Calculations with PET-MAD-S 1.6 in UPET 0.3.1 are used to find at which share of S replaced by Se the Debye temperature of AlInS3 (R32) comes to 392 K, within 6 K. Calculations can be done at 0, 16.7, 50, 83.3 and 100 % only.

We start at 100 %. The result is 264 K. The starting setting was at the edge of the range, and its value is too low. So the search can only move one way. Next is 50 %, with a result of 303 K. We go further in the same direction, to 16.7 %. The result is 351 K. That moved toward the target but fell short. At 0 %, further on, the result is 390 K. This value is within the tolerance of the target. The search took four runs in total.